# The band gap of As2H2C9S2Cl2 (P-1) as a function of pressure

At which pressure does the band gap of As2H2C9S2Cl2 (P-1) reach 0.75 eV, within 0.01 eV? This is answered here by calculations with rVV10 in the unnamed code. For reference, the available settings are 0, 0.5, 1 and 2 GPa, and no others.

Starting at 0 GPa, the calculation gives 0.78 eV. A value above the target at the outermost setting leaves settings on one side only. The next, 0.5 GPa, yields 0.75 eV. With this, the target of 0.75 eV is reached within the tolerance, and no further runs are needed.